Selecting films with (001) faces that contain nitrogen by density of states near the Fermi level

The task is to identify which of 9 films with (001) faces that contain nitrogen has a density of states near the Fermi level within 0.010 states/eV per atom of 0.522 states/eV per atom, calculating the density of states near the Fermi level with PBE in CP2K for one candidate at a time. For each candidate, the mean nearest-neighbour distance is known from earlier calculations:

| candidate | crystal structure | film | mean nearest-neighbour distance (Å) |
|---|---|---|---|
| Ti2NbCN2(001) | Immm | 4.6 Å | 2.104 |
| HfN(001) | rock salt | 11.3 Å | 2.219 |
| TaNb2CN2(001) | Immm | 14.0 Å | 2.154 |
| TiN(001) | rock salt | 8.3 Å | 2.046 |
| Ti2N(001) | rutile | 6.0 Å | 1.983 |
| Zr2HfCN2(001) | Immm | 9.8 Å | 2.226 |
| ScN(001) | rock salt | 13.4 Å | 2.213 |
| HfTi2N3(001) | Immm | 4.6 Å | 2.119 |
| Zr3CN2(001) | I4/mmm | 13.8 Å | 2.269 |

The search draws on a trend seen earlier for films with (001) faces that contain nitrogen: a larger mean nearest-neighbour distance mostly comes with a lower density of states near the Fermi level.

The first candidate is HfN(001), with a density of states near the Fermi level of 0.306 states/eV per atom. Too low. Next is TaNb2CN2(001), whose mean nearest-neighbour distance is smaller at 2.154 Å. Result: 0.484 states/eV per atom. The last two results, on a straight line, place the target near a mean nearest-neighbour distance of 2.140 Å. We take HfTi2N3(001), the closest of the rest at 2.119 Å, and obtain 0.525 states/eV per atom. The search therefore ends: this is the crystal sought.